**Screening crystals with the cubic Laves structure for a given value of bulk modulus**

This section searches 11 crystals with the cubic Laves structure for one whose bulk modulus is 90.5 GPa, within 6.0 GPa. Each candidate is calculated in turn with PBE in VASP 6.6.1. The table below collects the volume per atom of the candidates, as found in earlier calculations.

| candidate | volume per atom (Å³) |
|---|---|
| V2W | 14.2 |
| LaZn2 | 21.4 |
| CaPd2 | 19.3 |
| MgPt2 | 17.6 |
| CsZn2 | 31.6 |
| InPt2 | 18.5 |
| Li2Pb | 21.2 |
| CaNi2 | 15.6 |
| LiPt2 | 17.1 |
| MgW2 | 18.3 |
| CaAl2 | 21.4 |

Since earlier results for crystals with the cubic Laves structure show that those with a larger volume per atom mostly have a lower bulk modulus, the volume per atom of each candidate offered a guide to where its bulk modulus would lie.

Starting with CaAl2, the calculation gives 56.6 GPa.

The result lies below the target. The next candidate therefore has a smaller volume per atom: InPt2, at 18.5 Å³, which gives 148.8 GPa.

The last two results, joined by a straight line, point to a volume per atom of about 20.3 Å³. Running Li2Pb (21.2 Å³), the nearest remaining, gives 24.8 GPa.

According to a straight line through the last two results, a volume per atom of about 19.8 Å³ should meet the target. The closest of the remaining crystals is CaPd2, with 19.3 Å³, which gives 93.6 GPa.

This is the crystal sought, since its result meets the target of 90.5 GPa.